**Solution: tuning the density of HfNb3O8 (Pmmm) through the strain along [100] under uniaxial stress**

The task is to find the strain along [100] under uniaxial stress that brings the density of HfNb3O8 (Pmmm) to 6.776 g/cm³ within 0.004 g/cm³. I use r2SCAN in VASP for each run. I can only carry out calculations at -2, -1, 0, +1 and +2 % and at no other setting.

At 0 % I obtain 6.752 g/cm³.

So far the value is too low. From physics, stretching a crystal usually lowers its density. I therefore continue with -1 %, and the result is 6.775 g/cm³. The result lies within the tolerance, and I end the search.